A crystal with the chosen electron affinity among films that contain calcium

The question is which of 9 films that contain calcium has an electron affinity of 1.031 eV, within 0.060 eV. The electron affinity is calculated for one candidate at a time with HSEsol in VASP 6.6.1. Before these calculations, all structures were relaxed with PBEsol.

The band gap of each candidate is known from earlier calculations and is listed below.

```
candidate           crystal structure                     film  band gap (eV)
Ca2ClF3(010)                        –   7 Å, Cl at the surface            7.5
CaF2(010)                        Pnma                    7.1 Å            8.5
CaScTlN2(11-20)                   R3m                    6.8 Å            2.1
CaCl2(110)                   fluorite                   11.7 Å            5.7
Ca2HF3(010)                         –    7 Å, H at the surface            5.7
Ca2SF2(11-20)                       –  10 Å, Ca at the surface            4.0
Ca2ZrGeB2P2(100)                    –   8 Å, Zr at the surface            0.4
Ca6Pb4S5F10(11-20)                  –  10 Å, Pb at the surface            3.1
Ca2BrF3(010)                        –   7 Å, Br at the surface            6.5
```

Among films that contain calcium, the band gap and the electron affinity have mostly moved in opposite directions in earlier results: where the band gap is larger, the electron affinity is usually smaller. The search uses this as a guide.

I start with Ca6Pb4S5F10(11-20), which gives 2.458 eV.

Above target. The next choice is CaF2(010), with a larger band gap of 8.5 eV, giving 1.067 eV.

So this is the crystal that fits the target of 1.031 eV. The search ends after two runs.